Using PBE in SIESTA, we search for the pressure that gives Co3NiSi8 (Pm-3m) a density of 5.054 g/cm³, within 0.020 g/cm³. Only the settings 0, 4, 8, 12 and 16 GPa were available for the calculations.

We start at 0 GPa, which gives 4.882 g/cm³. The value so far is too low. Since pressure raises the density, the next setting should lie on the side that corrects this, so we try 4 GPa, which gives 4.990 g/cm³. Going by a straight line through the last two runs, the target lies at about 6.4 GPa. So the next run is at 8 GPa, the nearest possible setting, which gives 5.091 g/cm³. Between the neighbouring settings 4 GPa and 8 GPa, the result passes from one side of 5.054 g/cm³ to the other, yet neither value is within the tolerance. We therefore keep 8 GPa, which gives 5.091 g/cm³. A straight line through the two results suggests that the target would be met at about 6.5 GPa.